Tuning the uniaxial stress of SiGeO4 (Cmmm) by strain along [100] under uniaxial stress

This search concerned the strain along [100] under uniaxial stress needed for SiGeO4 (Cmmm) to reach a uniaxial stress of −10.94 GPa, within 1.00 GPa. The uniaxial stress was calculated with revPBE+D3(BJ), using CP2K 2026.2. The calculations were restricted to the settings -2, -1, +1 and +2 %, and no other values were accessible.

A first run was made at +2 % and gave 8.94 GPa. The value so far was too high. Since more stretching needs more tensile stress, the next run used −1 %, which gave −5.07 GPa. A linear estimate from the last two runs put the target at about −2.3 %, so the next run was made at the nearest available setting, −2 %. It gave −10.53 GPa. Since this fell within the tolerance, the search stopped after three runs.